Using PBEsol in VASP 6.6.1, I look for the pressure at which Mn3Fe5 (Cmm2) reaches a change in volume per atom of -2.545 %, within 0.200 %. Available settings: 3, 6, 9 and 12 GPa. Calculations at other settings are not possible.

My first run is at 12 GPa. It gives -4.484 %. My first run used the setting at one end of the range, and its result came out too low. That leaves only settings on one side, so I ran 6 GPa next, which gives -2.421 %. The value is close enough to -2.545 %, so I end the search after two runs.